Identifying crystals that contain sulfur with a target minimum direct gap

This study searches 14 crystals that contain sulfur for a minimum direct gap of 3.040 eV within 0.100 eV. Each candidate is evaluated in turn with LDA as implemented in Quantum ESPRESSO 7.5. The geometries used here were obtained from earlier relaxations with r2SCAN.

The candidates and their known values of the mean atomic mass are given in the following table.

```
candidate,mean atomic mass (u)
Zr2Si2SO7 (Cm),31.9
CdZnS2 (P3m1),60.5
Ag3AsS3 (R3c),70.7
LaCrS3 (R-3c),57.4
Zn3Cd5Se4S4 (Cm),75.1
LiInS2 (I-42d),46.5
AlGaCu2S4 (I-4),44.0
Zn2TeS (P3m1),72.6
KS (P-62m),35.6
ZnS (R3m),48.7
Ga2S3 (Cc),47.1
CsPt2S3 (R-3m),103.2
CaSO4 (Cmcm),22.7
HgPbS2 (R3m),118.0
```

Among crystals that contain sulfur, previous calculations show that a higher mean atomic mass generally accompanies a smaller minimum direct gap. The selection is informed by this correlation.

We begin with LaCrS3, for which the minimum direct gap is 0.440 eV. As this falls short of the target, a crystal with a lower mean atomic mass is chosen next: CaSO4, with 22.7 u, which gives 6.520 eV. From a linear estimate through the last two points, the target should lie at a mean atomic mass of approximately 42.6 u. We therefore calculate AlGaCu2S4 (44.0 u), the nearest remaining candidate, obtaining 1.151 eV. A linear estimate based on the two latest results gives a mean atomic mass of about 36.5 u. The closest remaining crystal, KS (35.6 u), yields 1.639 eV. The result is below the target, so Zr2Si2SO7, with a lower mean atomic mass of 31.9 u, is calculated next and gives 3.052 eV. The result agrees with 3.040 eV within the tolerance, so this crystal is the one sought.